Using UPET and PET-OMAD-S, we search for the strain along [100] under uniaxial stress at which ZrTi3Si4 (Pm) reaches a volume per atom of 15.155 Å³ within 0.010 Å³. Calculations are available only at the following settings: -3.6, -2.4, -1.2 and 0 %.

We begin at 0 % and obtain 15.253 Å³.

Recall that stretching a crystal usually gives it more volume. The value so far being too high, the next run takes -1.2 %, and the result is 15.154 Å³.

Since this result is within the tolerance of the target, no further run is needed.

By interpolation, the setting for exactly 15.155 Å³ is about -1.19 %.